## The biaxial strain in the (001) plane required for a chosen volume per atom in Cu3Au (Cu3Au type)

At which biaxial strain in the (001) plane does the volume per atom of Cu3Au (Cu3Au type) come to 13.10 Å³, to within 0.01 Å³? We answer this question with EAM calculations in LAMMPS. Runs may be carried out at 0, +1.2, +2.4 and +3.6 %, and at no other settings.

The calculation at +2.4 %, our starting point, gives 13.17 Å³. As the value found so far is too high and stretching a crystal usually gives it more volume, the search continues with 0 %. The result at this setting is 13.03 Å³. From a linear estimate based on the last two runs, the target should be reached at about +1.2 %. The run at +1.2 %, the nearest possible setting, gives 13.10 Å³. This agrees with the target within the tolerance, and the search concludes.